### Determination of the shear strain between [001] and [110] that gives ZnAu (CsCl type) a specified mean nearest-neighbour distance

At which shear strain between [001] and [110] does the mean nearest-neighbour distance of ZnAu (CsCl type) come to 2.718 Å, within 0.003 Å? Calculations with MACE-MPA-0, performed in MACE 0.3.16, are used to answer this. Calculations are available only at the following settings: 0, +1.5, +3 and +4.5 %.

At 0 %, the initial run gives 2.758 Å.

With the first run at the limit of the range giving too high a value, the remaining settings all lie on one side of it. Of these, +1.5 % is taken next. The result is 2.739 Å.

From a straight line through the previous two points, the target should be reached at roughly +3.2 %. The next run, at +3 %, gives 2.719 Å.

The result is close enough to the target, and the search stops after three runs.

The table below lists each run described above, in the order performed.

\begin{tabular}{lr}
\hline
strain (\%) & mean nearest-neighbour distance (Å) \\
\hline
0 & 2.758 \\
1.5 & 2.739 \\
3 & 2.719 \\
\hline
\end{tabular}